The question is at which biaxial strain in the (0001) plane the volume per atom of Nb2W3C2N3 (P-6m2) reaches 10.32 Å³, within 0.03 Å³. Calculations with r2SCAN in VASP answer it. Runs are available only at -2, -1, 0, +1 and +2 %.

The first run, at +1 %, gives 10.82 Å³. The last result was too high. The next setting was chosen on the side indicated by a known effect. That effect is that stretching a crystal usually gives it more volume. With -1 %, the value is 10.49 Å³. A linear estimate from the last two runs puts the target near -2.0 %. The closest setting is -2 %, which gives 10.33 Å³. This is within the tolerance of the target, so the search stops.